For Si5SnC6 (P3m1), the aim was to find the strain along [0001] under uniaxial stress at which the minimum direct gap came to 3.38 eV, to within 0.02 eV. This was done by calculations with HSE06@PBE, using GPAW 26.7.0. Relaxation of the crystal structures had been carried out earlier, with PBE. Calculations could be performed at -2, -1, 0, +1 and +2 %, and at these settings alone.

A first run was made at 0 %. It gave 3.54 eV. The value was too high. Since one run alone did not indicate the direction, a second one followed at −2 %, giving 3.57 eV. The change had moved the value away from the target. The search therefore turned to the other side, at +1 %, which gave 3.37 eV. The result was therefore close enough to the target of 3.38 eV, and no further runs were made. By interpolation between the runs, exactly 3.38 eV corresponded to about +0.94 %.